There are 15 candidates, all sheets that contain tellurium. The goal is a minimum direct gap of 1.107 eV, with a tolerance of 0.040 eV. Calculations use r2SCAN+rVV10 in VASP 6.6.1, one crystal at a time.

Earlier calculations supply the mean nearest-neighbour distance for each candidate. The table below gives them.

```json
[
  {"candidate": "GeSb2Te3Se", "form": "single layer", "mean nearest-neighbour distance (Å)": 2.89},
  {"candidate": "MoTeSe", "form": "2 layers", "mean nearest-neighbour distance (Å)": 2.60},
  {"candidate": "ScTeCl", "form": "single layer", "mean nearest-neighbour distance (Å)": 2.45},
  {"candidate": "PbSb2Te4", "form": "single layer", "mean nearest-neighbour distance (Å)": 3.08},
  {"candidate": "WTe2", "form": "2 layers", "mean nearest-neighbour distance (Å)": 2.72},
  {"candidate": "InGeSbTe4", "form": "single layer", "mean nearest-neighbour distance (Å)": 2.94},
  {"candidate": "Sb4Te2Se3S", "form": "single layer", "mean nearest-neighbour distance (Å)": 2.84},
  {"candidate": "PbPTe3", "form": "2 layers", "mean nearest-neighbour distance (Å)": 2.58},
  {"candidate": "ScBiTe2S", "form": "single layer", "mean nearest-neighbour distance (Å)": 2.89},
  {"candidate": "InSbTeSe2", "form": "single layer", "mean nearest-neighbour distance (Å)": 2.81},
  {"candidate": "WTeS", "form": "single layer", "mean nearest-neighbour distance (Å)": 2.53},
  {"candidate": "Ge2Sb4Te5Se3", "form": "single layer", "mean nearest-neighbour distance (Å)": 2.88},
  {"candidate": "Pb2TeSe", "form": "single layer", "mean nearest-neighbour distance (Å)": 2.94},
  {"candidate": "SiTe2", "form": "2 layers", "mean nearest-neighbour distance (Å)": 2.52},
  {"candidate": "ScGeBiTe4", "form": "single layer", "mean nearest-neighbour distance (Å)": 2.95}
]
```

Earlier results for sheets that contain tellurium show a trend. Those with a larger mean nearest-neighbour distance mostly have a smaller minimum direct gap. This guides the choice. The first candidate is GeSb2Te3Se. Its minimum direct gap comes out at 0.765 eV. Too low. WTe2, with a smaller mean nearest-neighbour distance of 2.72 Å, comes next. It yields 1.125 eV. This is the crystal sought. The search ends.